Using CP2K with PBE+D3(BJ), we calculate the ionisation energy of 13 sheets that contain tellurium one by one until one comes to 5.090 eV, within 0.040 eV.

Earlier calculations already provide the mean nearest-neighbour distance for every candidate, listed here.

| candidate | form | mean nearest-neighbour distance (Å) |
|---|---|---|
| In2TeS | single layer | 2.63 |
| Sb2TeSe2 | single layer | 2.89 |
| BiSbTe3 | 3 layers | 3.07 |
| Bi2TeSe2 | single layer | 2.96 |
| BiSb3Te2Se4 | single layer | 2.86 |
| Sb2Te3 | 2 layers | 3.05 |
| BiSb3Te6 | single layer | 3.04 |
| Bi3SbTe6 | 2 layers | 3.08 |
| Al8Te2Se5S | single layer | 2.46 |
| BiSbTe2Se | 3 layers | 3.02 |
| In8Te2Se5S | single layer | 2.67 |
| InTe | single layer | 2.83 |
| Bi2Te2S | single layer | 2.98 |

For sheets that contain tellurium, earlier results link a larger mean nearest-neighbour distance to a lower ionisation energy in most cases. Candidates are picked with this in mind.

The first candidate is Sb2Te3, and its ionisation energy comes out as 4.802 eV.

Since the value is below the target, we turn to Sb2TeSe2, with a smaller mean nearest-neighbour distance of 2.89 Å. It returns 5.663 eV.

The result exceeds the target. We move to a larger mean nearest-neighbour distance and take BiSb3Te6 (3.04 Å), which yields 5.102 eV.

The result is close enough to 5.090 eV, and this crystal completes the search.